Target: longitudinal speed of sound of KCl (rock salt) equal to 2.75 km/s within 0.07 km/s, varying share of Cl replaced by I. Method PET-OMAD-S, code UPET. There are no runs outside 0, 25, 75 and 100 %, so intermediate settings cannot be checked.

I began at 0 % and got 3.90 km/s. Result of the first run is too high, and it was taken at the outermost setting. The search therefore continues on the only side left, with 25 %, giving 3.42 km/s. The last two runs, joined by a straight line, reach the target at roughly 60 %. At 75 %, the nearest possible setting, the result is 2.75 km/s. This meets the target within the tolerance. Total: three runs.

Each run mentioned above is listed below, in the order it was performed.

```
share replaced (%),longitudinal speed of sound (km/s)
0,3.90
25,3.42
75,2.75
```